## Which strain along [001] under uniaxial stress gives TiAl3 (I4/mmm) the Fermi velocity we want?

Calculations with r2SCAN, run in the unnamed plane-wave code, are used here to find the strain along [001] under uniaxial stress that brings the Fermi velocity of TiAl3 (I4/mmm) to 5.13 ×10⁵ m/s within 0.02 ×10⁵ m/s. Not every setting is open to calculation. Runs can be carried out at -0.8, 0, +0.8 and +1.6 % only.

At 0 %, the starting point, the result is 5.00 ×10⁵ m/s. That is too low, and one run does not show which way to go, so a second run is made at +1.6 %. It gives 5.24 ×10⁵ m/s.

By a linear estimate from the last two runs, the target lies near +0.87 %. The run at +0.8 %, the nearest setting available, gives 5.12 ×10⁵ m/s. Close enough: the search is complete.

The table below lists every run described above, in the order in which it was made.

```
strain (%)  mean Fermi velocity (×10⁵ m/s)
0                                     5.00
1.6                                   5.24
0.8                                   5.12
```